We search 9 crystals of space group Pm that contain selenium for a formation energy of −0.38 eV/atom within 0.02 eV/atom, calculating each candidate separately with PBE+D3(BJ) in Quantum ESPRESSO 7.5. Earlier calculations supply these values of the volume per atom for the candidates:

| candidate | volume per atom (Å³) |
|---|---|
| GaInTeSe | 29.4 |
| Ga4Se3S | 23.6 |
| Bi4Se3SCl4 | 27.1 |
| In4Se3S | 28.4 |
| AlInTeSe | 29.5 |
| Bi2Sb6Te10SeS | 30.6 |
| Bi2Sb2Te3Se3 | 29.9 |
| Bi4SeS3Cl4 | 25.9 |
| AlGaIn2Te2Se2 | 29.5 |

In earlier results, crystals of space group Pm that contain selenium whose volume per atom is larger mostly show a formation energy that is higher. The choice of candidates relies on this. The first candidate is In4Se3S, with a formation energy of −0.51 eV/atom. The result falls short of the target. We pick Bi2Sb2Te3Se3, with a larger volume per atom of 29.9 Å³, and obtain −0.25 eV/atom. A linear estimate through the last two results gives a volume per atom of about 29.1 Å³ for the target. GaInTeSe, at 29.4 Å³, comes closest among those left and yields −0.37 eV/atom. That matches the target of −0.38 eV/atom within the tolerance, and the search ends after three runs.